The aim is the share of As replaced by P at which ZnGeAs2 (I-42d) has a lattice parameter c of 10.8516 Å, within 0.0300 Å. Runs with PBE in GPAW are used to find it. Runs are available only at 0, 25, 50, 75 and 100 %.

A first calculation at 50 % yields 11.1235 Å. This is too high, and one run does not show which way to go. A second run at 100 % gives 10.8547 Å. This lies within the tolerance of the target, so the search ends.